## The mean nearest-neighbour distance of HfBrN (Pmmn) as we varied the pressure

We used GPAW 26.7.0 with PBE+D3(BJ) to work out which pressure gave HfBrN (Pmmn) a mean nearest-neighbour distance of 2.301 Å, allowing 0.002 Å either way. Only the settings 0, 2, 4, 6 and 8 GPa are admissible for the calculations.

To begin with we ran at 0 GPa, and the result was 2.334 Å.

At this point the value was too high. We knew that pressure usually brings the atoms closer together, so we moved to 4 GPa, which gave 2.310 Å.

We drew a straight line through the last two points, which hit the target near 5.5 GPa. We ran at 6 GPa, the closest setting we had, and got 2.301 Å.

That landed within the tolerance, which ended the search.